This section follows a search among 11 antimony-doped crystals that contain nitrogen for a change in volume per atom of 1.645 %, within 0.100 %, in which the candidates are calculated one at a time with LDA in VASP.

As a starting point, the following table lists the distance to the site's neighbours for each candidate, as known from earlier calculations.

| candidate | crystal structure | defect | mean distance to neighbours (Å) |
|---|---|---|---|
| TaNbVN3 | P3m1 | Sb-doped, cell of 24 atoms | 2.33 |
| Si3Ge3N8 | P-6 | Sb-doped, cell of 28 atoms | 2.03 |
| GaIn5As3N3 | P31m | Sb-doped, cell of 36 atoms | 2.68 |
| ZrTaNb2N4 | P3m1 | Sb-doped, −2.4% biaxial strain in the (0001) plane, cell of 32 atoms | 2.32 |
| Si5GeN8 | I-4 | Sb-doped, cell of 28 atoms | 2.09 |
| MoN | P6_3/mmc | Sb-doped, cell of 32 atoms | 2.36 |
| Si2GeN4 | R3m | Sb-doped, cell of 28 atoms | 2.01 |
| V3Bi3N8 | Pm | Sb-doped, cell of 28 atoms | 2.10 |
| Si3N4 | P31c | Sb-doped, cell of 28 atoms | 2.02 |
| WMo3N4 | P-3m1 | Sb-doped, cell of 32 atoms | 2.37 |
| Si2GeSn3N8 | Pm | Sb-doped, cell of 28 atoms | 2.01 |

Earlier results for antimony-doped crystals that contain nitrogen show that those with a larger distance to the site's neighbours mostly have a smaller change in volume per atom. This guides the choice among the candidates. A first calculation, for Sb-doped Si2GeSn3N8, gives 4.054 %. Being too high, this points towards a larger distance to the site's neighbours. The candidate Sb-doped TaNbVN3, with a distance to the site's neighbours of 2.33 Å, gives 1.668 %. This is the crystal that was sought, and the search ends here.